Among 15 crystals of three elements, we look for an elastic constant C11 of 208 GPa, within 20 GPa. The elastic constant C11 of each candidate is calculated in turn, with PBEsol in VASP 6.6.1.

Before starting, it helps to look at what is already known. The volume per atom of each candidate has been calculated before and is given below.

| candidate | structure | volume per atom (Å³) |
|---|---|---|
| ScHf3B8 | P6/mmm | 9.7 |
| BaMgGa | P4/nmm | 29.3 |
| ScAsO4 | I4_1/amd | 11.6 |
| AgInTe2 | P-4m2 | 33.0 |
| LuAlN2 | P4/mmm | 11.1 |
| TiNiSi4 | P4/mmm | 14.4 |
| Zn4TeS3 | P3m1 | 21.3 |
| ZrPtGe | half-Heusler | 19.2 |
| In2PN | P-4m2 | 20.0 |
| TiGaCu2 | Heusler | 13.1 |
| MgSiAs2 | P3m1 | 23.9 |
| LaHfN2 | R-3m | 13.9 |
| Li2CdCl4 | spinel | 21.1 |
| VNiSb | half-Heusler | 16.4 |
| In4SbP3 | I-42m | 27.5 |

Earlier results for crystals of three elements show that those with a larger volume per atom mostly have a lower elastic constant C11. We use this to guide the choice.

The first candidate is BaMgGa, and its elastic constant C11 comes out as 56 GPa.

Since we are below the target, we move to a smaller volume per atom. The candidate is Zn4TeS3 (21.3 Å³), and it gives 111 GPa.

That is too low, so we turn to a crystal with a smaller volume per atom: VNiSb, with 16.4 Å³. It gives 211 GPa.

This crystal is the one we were looking for, since its result lies within the tolerance of the target.